**MoO3 (P2_1/m): matching a target volume per atom by varying the strain along [001] under uniaxial stress**

We searched for the strain along [001] under uniaxial stress that gave MoO3 (P2_1/m) a volume per atom of 12.839 Å³, within 0.010 Å³. The calculations used rVV10 in the unnamed code. The answer had to come from runs at -1.5, -0.75, 0, +0.75 and +1.5 %. Those were the only settings allowed.

The search began at 0 %, which gave 12.908 Å³.

Stretching a crystal usually gives it more volume. The value so far was too high, so this fixed the side to search. We ran -0.75 % and obtained 12.833 Å³.

This lay within the tolerance of the target, so we stopped.